Target: a density of 12.687 g/cm³ for PtMo3 (Pm-3n), within 0.010 g/cm³. Setting varied: biaxial strain in the (111) plane. Method: PBE in Quantum ESPRESSO 7.5. The data set covers -1, 0, +1 and +2 % and no other settings.

Run 1 is at 0 %. The result is 12.759 g/cm³. The current value is too high. The next setting is +1 %, because stretching a crystal usually lowers its density. The result is 12.685 g/cm³. That is within the tolerance. In total the search took two runs.